### Na2Se (antifluorite): setting the band gap by biaxial strain in the (110) plane

Search log for Na2Se (antifluorite): which biaxial strain in the (110) plane gives a band gap of 3.55 eV, with a tolerance of 0.01 eV? Each point is a G0W0@PBE calculation in VASP. No relaxation was part of these runs. The structures had already been relaxed with PBEsol. Runs can be done at -2, -1, 0, +1 and +2 % only.

The search starts at 0 %, which gives 3.63 eV.
That is too high, and one run does not show which way to move, so a second run goes at -2 %. It gives 3.67 eV.
Since the value moved the wrong way, +1 %, on the other side, is tried next and gives 3.55 eV.
That is within tolerance, so the search stops here.